We determine the biaxial strain in the (10-10) plane for which the minimum direct gap of ZnAlAsS (R3m) equals 1.60 eV within 0.03 eV, and we do so by running r2SCAN+D3(BJ) calculations in GPAW. The calculations use crystal structures that we relax beforehand with r2SCAN. Our runs are limited to the settings 0, +1, +2 and +3 %.

We begin with a run at 0 %, which gives 1.81 eV. I start at one end of the range, and the result is too high. This leaves settings on one side only. With +1 %, the value becomes 1.68 eV.

A linear estimate from the last two points puts the target at about +1.6 %. The closest setting available is +2 %, and it yields 1.55 eV. The target of 1.60 eV lies between the results for +1 % and +2 %, two neighbouring settings, but neither result falls within the tolerance. The closest is +2 %, with 1.55 eV. A straight line between the two results reaches the target at about +1.6 %.